At which strain along [110] under uniaxial stress does the volume per atom of Hf2TiSiO8 (I-4m2) come to 11.30 Å³, within 0.01 Å³? Calculations with AM05 in VASP are used to answer this. Runs can be performed at -2.4, -1.2, 0, +1.2 and +2.4 %, and at no other setting.

A first calculation at 0 % gives 11.34 Å³.

It is known that stretching a crystal usually gives it more volume. As the value was too high, the search moved to −1.2 %, and the result was 11.30 Å³.

This lies within the tolerance of the target value, and the search ends here.